Which of these 8 crystals of space group P-4m2 that contain phosphorus has a minimum direct gap of 1.53 eV, to within 0.05 eV? We find out by calculating candidates one after another with HSEsol in VASP. We did not relax the structures in this step. That had already been done with PBEsol. Each candidate's mean atomic mass is known beforehand and is listed here.

```
candidate,mean atomic mass (u)
Ga2SbP,73
In2SbP,96
AlBP2,25
GaInP2,62
Al2SbP,52
In2AsP,84
AlInP2,51
Al2AsP,40
```

The choice is guided by earlier results for crystals of space group P-4m2 that contain phosphorus, where a higher mean atomic mass usually came with a smaller minimum direct gap.

The first candidate is AlInP2, and its minimum direct gap comes out at 2.46 eV.

Above target, so on to Ga2SbP, where the mean atomic mass is higher (73 u). It gives 0.83 eV.

Linear estimate from the last two results: a mean atomic mass of about 64 u. Among the candidates left, GaInP2 is closest (62 u) and gives 1.77 eV.

Summary of where the search ended: after three runs, the results and the guiding rule point to a mean atomic mass between 62 u and 73 u. None of the candidates we have not yet tried sits in that window. For reference, the nearest value we found was 1.77 eV, for GaInP2.